The aim here is to find the biaxial strain in the (0001) plane at which HfTiSi2C4 (P3m1) attains a volume per atom of 12.91 Å³, to within 0.05 Å³. The answer comes from calculations with vdW-DF-cx, run in VASP. Within this study, a crystal can be computed at -3, -1.5, 0, +1.5 and +3 % only.

The first run, at 0 %, gives 12.34 Å³. It is well established that stretching a crystal usually gives it more volume. As the current result was too low, the setting +1.5 % was the sensible next choice, and it returned 12.61 Å³.

A straight line through the last two runs reaches the target at about +3.2 %. The nearest available setting is +3 %, which gives 12.88 Å³. That is close enough to the target of 12.91 Å³, so the search stops after three runs.

For reference, all of the runs discussed so far are collected in the following table, in the sequence in which they were made.

```
strain (%)  volume per atom (Å³)
0                          12.34
1.5                        12.61
3                          12.88
```